I sought the biaxial strain in the (001) plane at which the minimum direct gap of MgGa2O4 (spinel) reaches 3.38 eV within 0.02 eV, using LDA calculations in VASP. Calculations can be carried out only at the following settings: 0, +1.5, +3 and +4.5 %.

I began at 0 % and obtained 3.50 eV. Starting from an extreme setting gave a value that was too high. With every remaining setting on one side, +3 % was tried next, and the result was 3.24 eV.

The last two runs, joined by a straight line, point to about +1.4 %. At +1.5 %, the closest available setting, I obtained 3.37 eV. With this value inside the tolerance, I stopped the search after three runs in total.